### Which biaxial strain in the (100) plane sets the mean nearest-neighbour distance of In8TeSe6S (Cm) to a given value

The aim is the biaxial strain in the (100) plane at which In8TeSe6S (Cm) has a mean nearest-neighbour distance of 2.639 Å (tolerance 0.001 Å). Runs were done with PBE+D3(BJ) in the unnamed code. Only -1.6, -0.8, 0, +0.8 and +1.6 % can be run, and nothing in between.

I began at 0 % and got 2.653 Å. Current result: too high. Stretching a crystal usually moves its atoms apart, so the correction points one way, and -1.6 % is the next run. It gives 2.639 Å. This meets the target within the tolerance. Total: two runs.